## Pressure as a control on the entropy at 298 K of PbSe (rock salt)

The task is to find the pressure at which the entropy at 298 K of PbSe (rock salt) reaches 46.3 J/(K·mol of atoms), within 0.2 J/(K·mol of atoms), using PBEsol calculations in VASP. Only the settings 0, 2, 4, 6 and 8 GPa were available for the runs.

With the setting at 0 GPa, the first result is 50.2 J/(K·mol of atoms). With the first setting already at the limit of the range and its result too high, every remaining candidate lies on one side. Next in line is 2 GPa, with a result of 48.6 J/(K·mol of atoms). From a linear estimate through the last two runs, the target lies near 4.9 GPa, so the next run is at 4 GPa, the closest setting available. It gives 47.3 J/(K·mol of atoms). Drawing a straight line through the last two results puts the target at about 5.5 GPa. Of the available settings, 6 GPa is nearest, and it gives 46.3 J/(K·mol of atoms). With this value inside the tolerance, the search stops after four runs.